Target: a band gap of 0.58 eV for CuSbS2 (Pnma), within 0.01 eV. The setting varied is strain along [100] under uniaxial stress, and each run is carried out with PBEsol in GPAW. The permitted settings are fixed at -1.5, 0, +1.5 and +3 %, and no other values can be requested.

We start at 0 %, which gives 0.64 eV. This is too high, and one run does not show which way to go, so a second run is made at +3 %. It gives 0.52 eV. A linear estimate from the last two results puts the target at roughly +1.5 %, so the next run is at +1.5 %. It gives 0.57 eV. With this value inside the tolerance, the workflow finishes.